Goal: find, among 10 crystals of space group Pmmm that contain iridium, a crystal whose density of states near the Fermi level is within 0.04 states/eV per atom of 0.32 states/eV per atom. The density of states near the Fermi level of each candidate is calculated separately with PBE in GPAW 26.7.0.

Already available is the mean atomic mass of every candidate, as shown below.

```
candidate,mean atomic mass (u)
RhIr,148
Al4CuIrRu2,71
AgIrRu2,126
TiAlCoIr,82
NbCoNiIr,101
NiIrW2,155
Sc4AlInIr2,88
Ni2AuIr,127
Co2NiIr,92
Al4NiCu2Ir,61
```

The search draws on a trend seen earlier for crystals of space group Pmmm that contain iridium: a higher mean atomic mass mostly comes with a higher density of states near the Fermi level. For Sc4AlInIr2, the first candidate, the density of states near the Fermi level comes out at 0.55 states/eV per atom. To bring the value down, Al4CuIrRu2 is chosen for its lower mean atomic mass of 71 u. It yields 0.29 states/eV per atom. This is the crystal the search was looking for.